The volume per atom of SnPb2TeS2 (Immm) depends on the biaxial strain in the (001) plane. The aim is a value of 28.3 Å³, within 0.1 Å³. The runs use PBE in VASP 6.6.1. Calculations are available only at -4.5, -3, -1.5 and 0 %.

The search starts at -3 %. The result is 27.8 Å³. A result that is too low calls for a change of setting. The change is chosen because stretching a crystal usually gives it more volume. -1.5 % is taken next. It yields 28.3 Å³. The target of 28.3 Å³ is reached within the tolerance. The search ends after two runs.